Goal: find the pressure at which the basal-plane product of resistivity and mean free path of NaZnSb (P4/nmm) reaches 64.485 ×10⁻¹⁶ Ω m², within 0.200 ×10⁻¹⁶ Ω m². Calculated with PBEsol in the unnamed plane-wave code. The available settings are 0, 1, 2 and 3 GPa. Nothing in between can be run.

Started at 1 GPa. Result: 63.691 ×10⁻¹⁶ Ω m². Too low. Probe at 2 GPa to find the direction. It gives 64.474 ×10⁻¹⁶ Ω m². The result is within the tolerance. The search is finished after two runs.